The target is a maximum zone-centre phonon frequency without LO shift of 271 cm⁻¹ for Ga (Cmce), with a tolerance of 2 cm⁻¹. The setting varied is the pressure. Each run uses PBE in GPAW. Only the settings 0, 2, 4 and 8 GPa were available for the runs.

The first run, at 2 GPa, gives 238 cm⁻¹. The target is higher than this. A second point at 0 GPa is taken to find the direction. It returns 223 cm⁻¹.

By a linear estimate, the target lies at roughly 6.4 GPa. The run is made at 8 GPa, the nearest available setting. It returns 272 cm⁻¹. The result is within the tolerance. No further runs are needed.